Searching crystals that contain lanthanum for a chosen formation energy

Which of 13 crystals that contain lanthanum has a formation energy of -0.588 eV/atom, to within 0.100 eV/atom? We calculate the formation energy for one candidate at a time, using MACE-MPA-0 in MACE 0.3.16.

Here is the volume per atom of each candidate, as found in earlier calculations.

```
candidate,volume per atom (Å³)
LaLu2NbO7 (Cmcm),13.53
La2HfPbO6 (P4/mmm),15.56
SrLaZr2O6 (I-42m),14.32
LaNi2Si (R-3m),17.62
La3Si2 (P4/mbm),27.75
La2HgSnO6 (P4/mmm),14.93
LaPt5 (P6/mmm),19.09
La3TaO7 (C222_1),15.49
KLaSn2O6 (P4/mmm),13.82
LaYAl2O6 (I-42m),10.79
LaHO (P4/nmm),15.35
KLaNbBiO6 (F-43m),15.73
NaLaZr2O6 (Amm2),14.60
```

Among crystals that contain lanthanum, a larger volume per atom has mostly gone with a higher formation energy in earlier results, and this helps us decide what to try next.

The first candidate is KLaSn2O6. Its formation energy comes out as -2.270 eV/atom. That falls short of the target, so we choose a candidate with a larger volume per atom, namely LaPt5 at 19.09 Å³. The calculation gives -0.769 eV/atom. Too low. Following the rule of thumb, we move to a larger volume per atom and try La3Si2 (27.75 Å³), which gives -0.642 eV/atom. That is close enough to the target of -0.588 eV/atom, so the search ends with this crystal.